## Refractive index of Si2N2O (Cmc2_1) as a function of share of Si replaced by Ge

The task is to determine the share of Si replaced by Ge at which the refractive index of Si2N2O (Cmc2_1) reaches 1.83, within 0.01. This is addressed by calculations with r2SCAN in the unnamed code. Only the following settings can be evaluated: 0, 25, 50, 75 and 100 %.

The first run, at 50 %, gives 1.87. With the value too high and only one run available, the correct direction is unknown. A run at 100 % gives 1.96. A linear estimate from the last two runs places the target near 28 %. The run is therefore made at 25 %, the closest available setting, and gives 1.83. This is within the tolerance of the target, and the search ends.